Among 13 crystals that contain germanium, we want one whose volume per atom is 10.47 Å³, within 0.60 Å³. The volume per atom is calculated for each candidate in turn, with PBE in the unnamed code.

The table gives the mean atomic mass of each candidate, which is known in advance.

```
candidate   structure  mean atomic mass (u)
GeSe        rock salt                 75.80
GaInSiGeO7         P1                 36.11
GeO2           P6_322                 34.88
SiGe4SnN8         R3m                 39.24
HfTiGe2O8          Cm                 41.63
Si2Ge3SnN8         Pm                 36.06
Ge2Bi2Te5          Cm                133.47
ZrSiGe2O8        P2/m                 32.71
ZrSi4Ge4C        Imm2                 50.61
SiGe5Sn2           Cm                 78.58
Ge5SnN8            Pm                 42.42
GeO2             C2/m                 34.88
Pd2Si3Ge         F222                 61.62
```

Within crystals that contain germanium, the volume per atom is mostly larger when the mean atomic mass is higher, based on earlier results. We lean on that here.

1. The first candidate is Pd2Si3Ge, and its volume per atom comes out at 15.70 Å³.
2. The result is above target, so a lower mean atomic mass is called for. HfTiGe2O8 has 41.63 u and comes out at 11.98 Å³.
3. The straight line through the two most recent results hits the target at about 33.52 u in mean atomic mass. Nearest remaining is ZrSiGe2O8, at 32.71 u, giving 10.27 Å³.

This is the crystal we were looking for, so the search stops after three runs.